Using r2SCAN+rVV10 in the unnamed code, calculate the change in volume per atom of 11 cadmium-doped crystals one by one until one comes to -1.51 % within 0.20 %.

Previously calculated distance to the site's neighbours per candidate:

```
candidate    crystal structure                                                               defect  mean distance to neighbours (Å)
Ga3InP4                   Amm2                                           Cd-doped, cell of 32 atoms                             2.48
MgAl2O4                   Cmcm                                           Cd-doped, cell of 70 atoms                             2.15
GeSb4Te7                 P-3m1                                           Cd-doped, cell of 48 atoms                             3.05
YGaO3                     Pnma                                           Cd-doped, cell of 40 atoms                             2.16
Ta2Si                   I4/mcm                                           Cd-doped, cell of 24 atoms                             3.04
BiSb5Te6Se3                 Cm                                           Cd-doped, cell of 30 atoms                             2.95
SnO                     P4/nmm                                           Cd-doped, cell of 32 atoms                             2.31
Nb3Sn                    Pm-3n                                           Cd-doped, cell of 32 atoms                             2.97
Y2ZnNiO6                   R-3                                           Cd-doped, cell of 40 atoms                             2.20
AlIn3P4                  P-42m  Cd-doped, −2.4% biaxial strain in the (001) plane, cell of 32 atoms                             2.53
YCuO2                     R-3m                                           Cd-doped, cell of 28 atoms                             2.19
```

For cadmium-doped crystals, a larger distance to the site's neighbours has mostly gone with a smaller change in volume per atom in earlier results. This guides the choice here. Began with Cd-doped Ga3InP4 and got -0.30 %. Since the last result is too high, tried Cd-doped BiSb5Te6Se3 (a larger distance to the site's neighbours, 2.95 Å) and got -1.43 %. This is the crystal sought (target -1.51 %). Search stopped after two runs.